The biaxial strain in the (0001) plane at which WMo3Se5S3 (P3m1) reaches a chosen minimum direct gap

Using vdW-DF as run in SIESTA 5.4.2, calculations are performed for WMo3Se5S3 (P3m1) at several values of the biaxial strain in the (0001) plane until its minimum direct gap lies within 0.030 eV of 0.962 eV. Structural relaxation had been carried out with PBE+D3(BJ) before the properties were calculated. Only the settings -3, -1.5, 0, +1.5 and +3 % are available for the runs.

At 0 %, the first run gives a value of 1.273 eV. Because the result is too high and a single run cannot reveal the direction to take, a further calculation follows at −1.5 %. It gives 1.445 eV. The last two runs define a straight line that crosses the target at about +2.7 %. Of the available settings, +3 % is closest, and it yields 0.971 eV. This result lies close enough to the target, so no further runs are needed.